Which of 12 crystals of space group P3m1 has an effective hole mass of 0.36 mₑ, to within 0.02 mₑ? To answer this, candidates are calculated one after another with rSCAN, using GPAW.

Earlier calculations provide the minimum direct gap for every candidate, as set out in the following table.

| candidate | minimum direct gap (eV) |
|---|---|
| InBSbP | 0.71 |
| MgZnO2 | 2.13 |
| YAl2GaN4 | 3.04 |
| ScAl2GaN4 | 3.51 |
| B3AsP2 | 2.93 |
| ZnCdTe2 | 1.21 |
| ZnBeS2 | 3.82 |
| MgZn2Se3 | 2.09 |
| GaBSbP | 1.12 |
| AlBSbP | 1.43 |
| Ga3AsP2 | 1.65 |
| AlGa3P4 | 1.89 |

Among crystals of space group P3m1, earlier results indicate that a larger minimum direct gap mostly goes with a larger effective hole mass. The selection of candidates is guided accordingly. The search started from GaBSbP, for which the calculated effective hole mass is 0.23 mₑ. The last result is too low, so a crystal with a larger minimum direct gap was taken next: Ga3AsP2, with a minimum direct gap of 1.65 eV. It gave 0.19 mₑ. The outcome for Ga3AsP2 departs from the rule of thumb, as it moved away from the target. This shows that minimum direct gap alone does not decide the matter. The search goes on. Because the result is too low, a candidate with a larger minimum direct gap followed, namely MgZnO2 with 2.13 eV. The calculated value is 0.96 mₑ. The last two results, taken on a straight line, point to a minimum direct gap of approximately 1.76 eV. This is best matched among the remaining crystals by AlGa3P4, with 1.89 eV. The result was 0.31 mₑ. From a linear estimate through the last two points, a minimum direct gap of about 1.91 eV is expected to meet the target. MgZn2Se3, with 2.09 eV, lies closest, and it gave 0.35 mₑ. As this agrees with the target of 0.36 mₑ, the crystal in question is the one sought, found after five runs.